### ZrPtS4 (P2/m): setting the density through the choice of biaxial strain in the (100) plane

The question is at which biaxial strain in the (100) plane the density of ZrPtS4 (P2/m) reaches 6.228 g/cm³, within 0.020 g/cm³. I approached it with LDA calculations in SIESTA 5.4.2. Please keep in mind that only -4.5, -3, -1.5 and 0 % can be computed. Intermediate settings are not accessible.

At 0 %, the calculation gives 6.113 g/cm³. Because stretching a crystal usually lowers its density, and the current value is too low, the appropriate next step is -3 %. The run there gives 6.329 g/cm³. A straight line through the last two runs reaches the target at about -1.6 %. The nearest available setting is -1.5 %, which gave 6.218 g/cm³. This meets the target within the tolerance. The search is complete after three runs.